The question here is what share of Lu replaced by La brings the shear modulus of CsLuS2 (R-3m) to 29.60 GPa, to within 0.40 GPa. Calculations with PBEsol in the unnamed plane-wave code answer it. The runs are limited to the following settings: 0, 33.3, 66.7 and 100 %.

The first calculation, at 100 %, gives 21.71 GPa. The value from the first run is too low, and that run used the end setting of the range. So the only settings worth trying are on the opposite side. With 66.7 % the result is 23.37 GPa. Still short of the target in the right direction, so I continued to 33.3 % and got 25.94 GPa. That moved toward the target but fell short. The next run, at 0 %, gives 29.81 GPa. That meets the target of 29.60 GPa within the tolerance. The search is finished.